At which strain along [010] under uniaxial stress does the transverse strain of Lu2ScAlO6 (C2/m) come to -0.705 %? The answer is found by calculations with PBEsol in VASP 6.6.1. A deviation of up to 0.070 % is accepted. Calculations are restricted to the settings -3, -1.5, +1.5 and +3 %.

The first run is at -1.5 %. It gives 0.370 %. The value so far is too high. Since a crystal that is stretched in one direction usually shrinks across it, the next setting is taken from the side this points to. That setting is +3 %. It gives -0.667 %. The target of -0.705 % is reached within the tolerance. The search stops after two runs.